### A crystal with a wanted minimum direct gap among crystals that contain gallium

Using GPAW and PBEsol, the minimum direct gap of 11 crystals that contain gallium is calculated candidate by candidate until one reaches 0.40 eV within 0.10 eV. All geometries come from an earlier relaxation with PBE.

The mean atomic mass of each candidate is already known and listed below.

```
candidate   structure  mean atomic mass (u)
GaAl3N4          P3m1                 25.84
AlGaIn2O6          Cm                 42.23
Zn2Al3GaO8         Cm                 29.24
MgZnGa4O8       F-43m                 35.47
GaIn2P3          P3m1                 65.38
GaAl3As4        P-43m                 56.29
Sc2Ga2SiO8       C2/m                 29.65
Ba3GaPO7       P6_3mc                 52.06
AlGaO3            R-3                 28.94
Be2GaN2Cl       P-6m2                 25.20
AlGa2As3        I-4m2                 65.20
```

Since earlier results for crystals that contain gallium show that a higher mean atomic mass mostly comes with a smaller minimum direct gap, the mean atomic mass serves as a guide.

The first candidate is GaAl3As4, whose minimum direct gap comes out as 1.09 eV. To bring the value down, GaIn2P3 is calculated (mean atomic mass 65.38 u, higher): 0.38 eV. Since this crystal meets the target, the search is complete after two runs.